### Finding a crystal with a chosen volume per atom among crystals of four elements

Which of 11 crystals of four elements has a volume per atom of 24.170 Å³, within 0.500 Å³? We calculate the volume per atom for one candidate at a time, using PBEsol in VASP. The mean atomic mass is already known for every candidate. It is listed below.

```
candidate	mean atomic mass (u)
ZnAg2SiS4 (Pc)	55
KNaNiF4 (I4mm)	28
In4As2PN (Cm)	82
AlIn4BN6 (P3m1)	48
LiNbAg2S4 (P-42m)	55
CsTlICl (P4mm)	125
Ta5NbFe2S12 (P321)	75
NaNdMgHg (F-43m)	98
Ti3GeSnC3 (P4/mmm)	46
Ga2In2AsP3 (Pmm2)	67
Sc2ZrAs2Se2 (Pmmm)	70
```

In earlier results for crystals of four elements, crystals with a higher mean atomic mass mostly show a larger volume per atom. The choice of candidate follows this trend.

First in line is Ga2In2AsP3. The calculated volume per atom is 23.283 Å³.

The value is below the target. We therefore choose Sc2ZrAs2Se2, which has a higher mean atomic mass of 70 u, and obtain 21.888 Å³.

With Sc2ZrAs2Se2 we moved away from the target, not toward it. The mean atomic mass is a guide, not a rule, so the search continues. We are below the target, so the next crystal should have a higher mean atomic mass. Ta5NbFe2S12 fits, with 75 u, and gives 15.912 Å³.

The result for Ta5NbFe2S12 moved away from the target, against the rule of thumb. So the mean atomic mass is not all that matters. The search goes on. We are below the target, so the next crystal should have a higher mean atomic mass. NaNdMgHg fits, with 98 u, and gives 26.097 Å³.

We are above the target, so the next crystal should have a lower mean atomic mass. In4As2PN fits, with 82 u, and gives 23.848 Å³.

We are now within the tolerance, so this is the crystal the search was meant to find.